For LaRu4P12 (Im-3), the strain along [001] under uniaxial stress is sought at which the uniaxial stress equals 1.4 GPa within a tolerance of 0.3 GPa. The calculations use r2SCAN in the unnamed plane-wave code. At settings other than -1, -0.5, +0.5 and +1 %, no runs could be done.

A first run is made at −1 %. It gives −2.7 GPa. It is known that more stretching needs more tensile stress. With the current value too low, the search therefore moves to −0.5 %, where the result is −1.3 GPa. A linear estimate from the last two results places the target near +0.46 %. The run is made at +0.5 %, the closest available setting, and yields 1.3 GPa. The result therefore agrees with the target of 1.4 GPa within the tolerance, and no further run is needed.